Which of the 8 films with (10-10) faces has a surface energy of 1.128 J/m², within 0.070 J/m²? To answer this, candidates were calculated one after another with PBEsol in GPAW 26.7.0.

Prior calculations have established the mean nearest-neighbour distance of all the candidates, and we summarise them as follows.

| candidate | crystal structure | film | mean nearest-neighbour distance (Å) |
|---|---|---|---|
| Ti3Be2Ga(10-10) | P-3m1 | 3.7 Å | 2.3974 |
| LuY(10-10) | R-3m | 4.0 Å | 3.2801 |
| ZrCdN2(10-10) | R-3m | 3.8 Å | 2.1363 |
| Li5Mg(10-10) | P-62m | 18.3 Å | 3.0069 |
| RhB(10-10) | NiAs type | 5.8 Å | 2.0496 |
| TaNb2N3(10-10) | R32 | 4.4 Å | 2.0925 |
| PtSn(10-10) | NiAs type | 14.3 Å | 2.7004 |
| Li3LaBi2(10-10) | P-3m1 | 16.2 Å | 2.8678 |

Earlier data for films with (10-10) faces suggest that the mean nearest-neighbour distance and the surface energy vary in opposite directions: where the mean nearest-neighbour distance is larger, the surface energy is mostly lower. The choice of candidates followed this pattern. The initial candidate was ZrCdN2(10-10), whose surface energy came out at 1.462 J/m². Since the value was too high, Ti3Be2Ga(10-10) was calculated next, its mean nearest-neighbour distance of 2.3974 Å being larger. The result was 2.422 J/m². The result for Ti3Be2Ga(10-10) moved away from the target, contrary to the rule of thumb, which indicates that the mean nearest-neighbour distance is not the only factor. The search was nevertheless continued. To lower the value, a candidate with a larger mean nearest-neighbour distance was selected. Li3LaBi2(10-10), with 2.8678 Å, gave 0.901 J/m². Linear estimation from the two most recent results points to a mean nearest-neighbour distance of about 2.7976 Å. Among the remaining crystals, PtSn(10-10), with 2.7004 Å, is closest and gave 1.103 J/m². As the value lies within the tolerance, this is the crystal sought, found after four runs.